Goal: find the pressure at which GeSnN2 (R-3m) has a lattice parameter c of 16.533 Å (±0.020 Å). All runs used PBE in CP2K 2026.2. Runs are only available at 0, 2.5, 5 and 7.5 GPa.

The first run, at 0 GPa, gives 16.661 Å. Since pressure usually shortens the lattice parameters and the value so far is too high, 5 GPa is the next setting to try. It gives 16.422 Å. The last two runs, joined by a straight line, put the target near 2.7 GPa. The closest available, 2.5 GPa, gives 16.536 Å. Close enough to 16.533 Å, so that ends the search after three runs.